At which biaxial strain in the (001) plane does the density of SiGe5N8 (I-4) reach 5.380 g/cm³, within 0.009 g/cm³? Calculations with PET-OMAD-S in UPET answer this. Runs can be performed at -2, -1, 0, +1 and +2 % and at no other setting.

The first run, at 0 %, gives 5.429 g/cm³.

So far the value is too high, and stretching a crystal usually lowers its density. This points to +1 %, which gives 5.384 g/cm³. The result is within the tolerance, so the search stops here, after two runs.